The task: among 9 films that contain selenium, find one with an ionisation energy of 4.9 eV, within 0.1 eV. Each candidate is calculated in turn with optB86b-vdW in VASP. Each crystal structure was first relaxed with r2SCAN, then used in these calculations.

Earlier calculations give the band gap of each candidate. The table lists them.

```
candidate          crystal structure    film  band gap (eV)
Sn3TeSeS(11-20)                 P3m1   8.5 Å            0.8
SnPb2Se3(100)                 I4/mmm   8.6 Å            0.8
Cd3SeS2(010)                    Imm2  12.6 Å            1.2
IrSnSe(100)                   P2_1/c  11.8 Å            0.2
Pb3Se2S(11-20)                 P-3m1   4.3 Å            1.5
InAgSe2(110)                   I-42d  13.1 Å            0.8
GeSn2Te2Se(11-20)               P3m1   8.5 Å            0.7
ZnHgTeSe(11-20)                  R3m   8.6 Å            1.0
Cd2SeS(11-20)                   P3m1   8.4 Å            1.6
```

The choice is guided by earlier results. In films that contain selenium, a larger band gap mostly comes with a higher ionisation energy. The first candidate is InAgSe2(110). Its ionisation energy comes out at 5.7 eV. That is too high. So a crystal with a smaller band gap comes next: IrSnSe(100), whose band gap is 0.2 eV. It gives 4.4 eV. That is too low. So a crystal with a larger band gap comes next: GeSn2Te2Se(11-20), whose band gap is 0.7 eV. It gives 4.9 eV. That is close enough to 4.9 eV. The search ends after three runs.